My goal was a volume per atom of 11.73 Å³ for Co2Ir (CdI2 type), within 0.02 Å³, by adjusting the strain along [0001] under uniaxial stress. I did the calculations in SIESTA 5.4.2 at the LDA level. Runs are possible only at -2.4, -1.2, 0, +1.2 and +2.4 %.

I began with 0 %, which gave 11.55 Å³.

The value so far was too low. Since stretching a crystal usually gives it more volume, I knew which side to go to, and the next run at +1.2 % gave 11.64 Å³.

The last two runs, joined by a straight line, point to about +2.4 %. I went with +2.4 %, the closest I could do, which gave 11.73 Å³.

This meets the target of 11.73 Å³ within the tolerance, and I ended the search after three runs.